The pressure that gives CdS (zinc blende) a chosen volume per atom

At which pressure does the volume per atom of CdS (zinc blende) reach 22.780 Å³? A deviation of 0.100 Å³ is allowed. The runs use Stillinger-Weber in LAMMPS. The settings at which a calculation may be performed are restricted to 0, 2, 4, 6 and 8 GPa.

A first calculation at 2 GPa gives 24.067 Å³.
So far the result was too high. It is known that pressure lowers the volume per atom. That pointed to 4 GPa as the next setting. The run gave 23.381 Å³.
A linear estimate from the last two runs points to about 5.8 GPa. The run at 6 GPa is the nearest possible. Its value is 22.763 Å³.
This result is within the tolerance. In total the search used three runs.